**Screening crystals that contain germanium for a particular transverse speed of sound**

Calculations with PET-MAD-S 1.6 in UPET are used to identify which of 11 crystals that contain germanium reaches a transverse speed of sound of 1.86 km/s, within 0.06 km/s. The candidates are treated one at a time.

For each candidate, the mean atomic mass is available in advance, as shown here.

```
candidate     structure  mean atomic mass (u)
Si4GeSn3             Pm                 67.64
BaGaGeF          P4/nmm                 74.67
Ge2SeS           P4/mmm                 64.07
Si2Ge2SnC            Cm                 55.36
SiGe4SnPb2         Amm2                106.46
Si3Ge              C2/m                 39.22
GeSe                R3m                 75.80
Zn2Ge2SbAsP2         P1                 66.83
W5Si2Ge            Ima2                131.00
K2Ge2SbP           P3m1                 62.70
LaSiGe             P2/c                 79.88
```

Previous results for crystals that contain germanium reveal that the mean atomic mass and the transverse speed of sound tend to move in opposite directions, those with a higher mean atomic mass mostly having a lower transverse speed of sound. This helps to narrow the search.

1. For K2Ge2SbP, the first crystal examined, the result is 2.27 km/s.
2. Too high, then. Moving to a higher mean atomic mass leads to GeSe (75.80 u), for which the calculation returns 2.02 km/s.
3. Linear estimation gives a mean atomic mass of about 84.18 u for the target. Among the candidates left, LaSiGe lies nearest at 79.88 u, and its result is 1.83 km/s.

The result identifies this crystal as the one sought, which concludes the search.